Which strain along [111] under uniaxial stress gives FeNi6Pt (Fm-3m) a volume per atom of 11.680 Å³, to within 0.010 Å³? Runs with MACE-MPA-0 in MACE settle the question. Only the settings -4.5, -3, -1.5 and 0 % are available for runs.

You start at -3 % and obtain 11.612 Å³.

The current value is too low. From physics we know that stretching a crystal usually gives it more volume, so -1.5 % is the sensible next choice. It yields 11.687 Å³. With this result the search is complete.